**Lattice parameter a of Cr4AlCuS8 (F-43m) as a function of pressure**

For Cr4AlCuS8 (F-43m), the lattice parameter a is to be brought to 9.7054 Å, within 0.0200 Å, by choice of pressure. Each run is a calculation with PET-OMat-S in UPET. The calculations are restricted to the settings 0, 4, 8 and 12 GPa.

Starting at 12 GPa gives 9.6005 Å. With the value too low, the next setting is chosen on the side indicated by physics: pressure usually shortens the lattice parameters. This gives 4 GPa, with the result 9.8187 Å. The linear estimate from the last two runs is about 8.2 GPa. The next run is at the nearest setting, 8 GPa, and gives 9.7023 Å. The deviation from the target 9.7054 Å is within the tolerance. The search ends here.